### Using pressure to adjust the minimum direct gap of Na2La2SbCl5 (I4/mmm)

The question is this. At which pressure does the minimum direct gap of Na2La2SbCl5 (I4/mmm) reach 0.84 eV, within 0.02 eV? We answer it with calculations using revPBE0 in VASP 6.6.1. A different method, r2SCAN+D3(BJ), was used to relax the structures first. Only a fixed set of settings can be run: 0, 0.5, 1 and 2 GPa.

We start at 0.5 GPa. The result is 1.10 eV.

We are above the target so far. To learn which way to go, we calculate at 2 GPa as well, which gives 0.85 eV. That is close enough to 0.84 eV, and we can stop here.